**Strain along [010] under uniaxial stress as a means of setting the density of states near the Fermi level of TaGa (Cmmm)**

The aim is to find, by calculation with PBE in FLEUR MaX-R8.1, the strain along [010] under uniaxial stress for which the density of states near the Fermi level of TaGa (Cmmm) equals 0.43 states/eV per atom within 0.01 states/eV per atom. Calculations are available at -3, -1.5, 0, +1.5 and +3 % and at no other settings.

We begin at 0 %, where the calculation yields 0.40 states/eV per atom. The value falls short of the target, but one run alone does not reveal which way the setting should change. A second run at +1.5 % gives 0.43 states/eV per atom. The target of 0.43 states/eV per atom is thereby met within the tolerance, after two runs in all.